Which of the crystals of four elements has the wanted elastic constant C11?

Here the question was which of 13 crystals of four elements reaches an elastic constant C11 of 348.97 GPa, to within 10.00 GPa. The candidates were done one after another with MACE-MPA-0 in MACE.

The table below lists the mean nearest-neighbour distance for each candidate, as known from earlier calculations.

| candidate | structure | mean nearest-neighbour distance (Å) |
|---|---|---|
| Zn5TeSe2S2 | R3m | 2.4371 |
| ZrHfCN | P3m1 | 2.3048 |
| SrRuSO2 | P4/mmm | 2.2749 |
| Ga3InB4O12 | R32 | 1.5154 |
| AlB2PN2 | I-4m2 | 1.7523 |
| Ba2SrHf3O9 | P-3m1 | 2.2608 |
| ZrTi5CrN7 | I4mm | 2.0712 |
| AlIn2As2P | P3m1 | 2.5349 |
| LiYHf2O6 | P4/mmm | 2.1926 |
| BeAg2PbSe4 | I-4 | 2.4032 |
| SrAl2PbO6 | P4/mmm | 2.0710 |
| Sc2AlBiO6 | R32 | 1.9679 |
| TiNbSiC | R3m | 2.2827 |

For crystals of four elements, earlier results suggest a trend: the mean nearest-neighbour distance and the elastic constant C11 tend to move in opposite directions, so those with a larger mean nearest-neighbour distance mostly have a lower elastic constant C11. This guides which one to pick.

The first candidate is Zn5TeSe2S2, and its elastic constant C11 comes out at 86.62 GPa. Since the value falls short, the next candidate is AlB2PN2, whose mean nearest-neighbour distance of 1.7523 Å is smaller. The result is 313.68 GPa. Too low, so the next choice is a crystal whose mean nearest-neighbour distance is smaller. That is Ga3InB4O12, at 1.5154 Å, and it comes out at 352.00 GPa. That is close enough to 348.97 GPa, so the search stops with this crystal.